### Finding the strain along [1-100] under uniaxial stress that gives AlGa5As5P (P3m1) the wanted minimum direct gap

At which strain along [1-100] under uniaxial stress does AlGa5As5P (P3m1) have a minimum direct gap of 0.561 eV? We accept a deviation of 0.006 eV. The calculations use revPBE in ABINIT 10.8.3. We did not relax the structures with the same method. The relaxation was done before, with PBE. Only the settings 0, +0.5, +1 and +1.5 % can be used for the runs.

We start at +1 %. The result is 0.490 eV. The result is below the target. To find the direction, we run at +0.5 %. This gives 0.528 eV.

From the last two runs, a straight line points to about +0.07 %. We use 0 %, the nearest available setting. The result is 0.564 eV. This lies within the tolerance. The search took three runs.